**Crystals that contain oxygen: selection by shear modulus**

For 12 crystals that contain oxygen, the question is which one reaches a shear modulus of 98 GPa within 3 GPa. One candidate after another is calculated with PET-OMat-S, using UPET 0.3.1.

Each candidate's volume per atom, from earlier calculations, appears in the table below.

```
candidate	structure	volume per atom (Å³)
Zn5CuO6	P3m1	12.305
ZrO2	P2_1/c	12.038
MnSiO4	Cmmm	8.832
RuO2	Pa-3	9.673
CdSn3O4	Pm-3m	15.982
Cr2PbAs2H2O10	C2/m	11.968
ScFeBi2O6	R3	13.472
CdSnO2	P4/mmm	15.136
La3MnAl2O9	P4/mmm	11.444
BaCrO3	cubic perovskite	12.633
LiTaO3	R3c	10.826
VPbO4	Cmmm	12.380
```

Guided by earlier results for crystals that contain oxygen, in which a larger volume per atom mostly came with a lower shear modulus, the search picks its candidates accordingly.

The search starts with CdSnO2, whose shear modulus is found to be 36 GPa.

Since the result falls short of the target, the next candidate is La3MnAl2O9, with a smaller volume per atom of 11.444 Å³. Its result is 97 GPa.

Since its value falls within the tolerance, this crystal is the one sought.